Candidates come from a set of 10 crystals of space group C2/m, and PET-OMat-S calculations in UPET give the mean nearest-neighbour distance of each in turn until one reaches 2.596 Å, within 0.030 Å. The following table gives the mean atomic mass of the candidates, known before the search.

```
candidate   mean atomic mass (u)
FePt3                     160.27
V2W3                      130.68
Li2ScGaO4                  24.07
LiInO                      45.92
AlNi2Cu3O6                 35.92
Rh2Ru5                    101.60
ZnNi3Pt2                  105.27
Mn2Fe2Co                   56.10
Zr2ZnAl2Ni                 60.08
NiCu4                      62.58
```

Earlier results for crystals of space group C2/m show that those with a higher mean atomic mass mostly have a larger mean nearest-neighbour distance. This guides the choice of the next candidate.

For the first candidate, Rh2Ru5, the calculation yields a mean nearest-neighbour distance of 2.674 Å. Too high, so we turn to Zr2ZnAl2Ni, whose mean atomic mass of 60.08 u is lower. It gives 2.582 Å. This crystal matches the target of 2.596 Å, so no further candidate is needed.